For MgAlInO4 (R3m), the pressure required for a mean nearest-neighbour distance of 1.9448 Å within 0.0010 Å is located by successive PET-OMat-S runs in UPET. Calculations are available only at the following settings: 0, 2, 4 and 6 GPa.

The search starts at 0 GPa, giving 1.9610 Å. The result so far is too high. Given that pressure usually brings the atoms closer together, 2 GPa is chosen next and yields 1.9529 Å. The linear estimate is 4.0 GPa. The nearest setting, 4 GPa, is calculated next and gives 1.9452 Å. This agrees with the target within the tolerance. The search ends after three runs.

The following table gives each run described above, in the order in which it was made.

| pressure (GPa) | mean nearest-neighbour distance (Å) |
|---|---|
| 0 | 1.9610 |
| 2 | 1.9529 |
| 4 | 1.9452 |